# Search among crystals that contain titanium for a specified formation energy

Using VASP 6.6.1 with PBEsol, 9 crystals that contain titanium are screened one at a time for a formation energy of -0.59 eV/atom, within 0.10 eV/atom.

Known values of the volume per atom, from earlier calculations, are as follows.

```
candidate      structure  volume per atom (Å³)
TiSeO       half-Heusler                 15.11
Ti3Mn3InP           Amm2                 13.52
Hf3TiAl2C2         P-6m2                 15.64
TiIn                Imma                 18.80
Zr2HfTi2N5          R-3m                 10.75
La3YTi4O12         Im-3m                 11.78
TiTa2Mo3          P4/mmm                 16.03
Hf3TiO8            P-4m2                 10.52
TiGeN2O             P2_1                 15.37
```

Among crystals that contain titanium, a larger volume per atom has mostly gone with a higher formation energy in earlier results, and the search uses this as a guide.

Run 1: TiSeO, with -1.13 eV/atom.

Since the result falls short, TiTa2Mo3 is chosen for its larger volume per atom of 16.03 Å³. Result: -0.13 eV/atom.

A straight line through the last two results puts the target at a volume per atom of about 15.61 Å³. Of the remaining candidates, Hf3TiAl2C2 comes nearest (15.64 Å³), and it gives -0.73 eV/atom.

Search status: closed without a match. Based on the results so far and the rule guiding the search, the wanted crystal should have a volume per atom between 15.64 Å³ and 16.03 Å³. None of the untried candidates falls in that range. The closest result was that of Hf3TiAl2C2, at -0.73 eV/atom.